Search among 10 crystals of four elements for a shear modulus of 130.86 GPa, within 5.00 GPa. Each shear modulus is calculated separately, with PET-OMat-S in UPET.

From earlier calculations, the volume per atom is known for every candidate. It is listed below.

| candidate | structure | volume per atom (Å³) |
|---|---|---|
| ScAl4GaN6 | Cm | 11.4 |
| Zr2TiMoB8 | Pmmm | 9.4 |
| Al4Sb2AsP | P-42m | 26.0 |
| LiZnPO4 | I-4 | 12.3 |
| Y2TiCuO6 | P2_1/m | 11.7 |
| MgZnC2N4 | I2_12_12_1 | 14.0 |
| Zr3V2CN4 | R-3m | 10.9 |
| La2MgAu2Sn | P3m1 | 26.8 |
| Ni4BiAs3P4 | P1 | 15.7 |
| AlWCN | P3m1 | 11.9 |

Among crystals of four elements, earlier results link the two properties. When the volume per atom is larger, the shear modulus is mostly lower. The choice follows this.

Start with Ni4BiAs3P4. Result: 52.31 GPa. The result is below the target. So the next pick is Zr2TiMoB8, with a smaller volume per atom of 9.4 Å³. It gives 210.28 GPa. Draw a straight line through the last two results. The target falls at a volume per atom of roughly 12.6 Å³. Next: LiZnPO4, with 12.3 Å³. It gives 28.03 GPa. A straight line through the last two results puts the target at a volume per atom of about 10.7 Å³. Of the candidates left, Zr3V2CN4 comes nearest, at 10.9 Å³. It gives 132.51 GPa. The tolerance is met, so this is the crystal we wanted.